Among 10 crystals of space group Fm-3m, we want one whose Young's modulus comes to 206.4 GPa, within 10.0 GPa. Calculations run one candidate at a time with PBE in VASP 6.6.1. We already have the mean nearest-neighbour distance for all candidates from earlier calculations. Here they are:

```
candidate	mean nearest-neighbour distance (Å)
BaSrZr2O6	2.275
BaSrTi2O6	2.160
K2WCl6	2.638
Li3P	2.568
Cs2AlAgBr6	2.854
TiNiF6	1.903
Rb2HfCl6	2.732
K2InAgCl6	2.795
K2ReI6	3.038
BaSrHf2O6	2.258
```

In earlier results for crystals of space group Fm-3m, the ones whose mean nearest-neighbour distance is larger mostly have a Young's modulus that is lower, so the mean nearest-neighbour distance is a useful guide here. To start, we calculate Cs2AlAgBr6 and get 15.9 GPa. Below the target. BaSrHf2O6 has a smaller mean nearest-neighbour distance, 2.258 Å, and gives 250.8 GPa. A linear estimate based on the last two results gives a mean nearest-neighbour distance of roughly 2.371 Å. Among those left, BaSrZr2O6 is closest at 2.275 Å. Its result is 228.4 GPa. Being too high, this points towards a larger mean nearest-neighbour distance. The candidate Li3P, with a mean nearest-neighbour distance of 2.568 Å, gives 88.5 GPa. The search stops here without a match. Going by the results so far and the rule that guided the search, the crystal we are after should have a mean nearest-neighbour distance between 2.275 Å and 2.568 Å, but none of the candidates not yet tried falls in that range. The closest result came from BaSrZr2O6, at 228.4 GPa. This took four runs in total.